The strain along [001] under uniaxial stress at which ScPt3 (Cu3Au type) attains a given mean nearest-neighbour distance

At what strain along [001] under uniaxial stress does the mean nearest-neighbour distance of ScPt3 (Cu3Au type) come to 2.7815 Å, within 0.0020 Å? This is settled by calculations with PBEsol in VASP 6.6.1. No settings other than 0, +1.5, +3 and +4.5 % were accessible to the calculations.

The first run, at 0 %, gives 2.7953 Å. The first run, at the extreme end of the available settings, gives a value above the target, so only the settings on one side remain. The next is +1.5 %, which gives 2.7813 Å. The search thus ends after two runs, the target of 2.7815 Å being met within the tolerance. Interpolation between the runs puts exactly 2.7815 Å at about +1.48 %.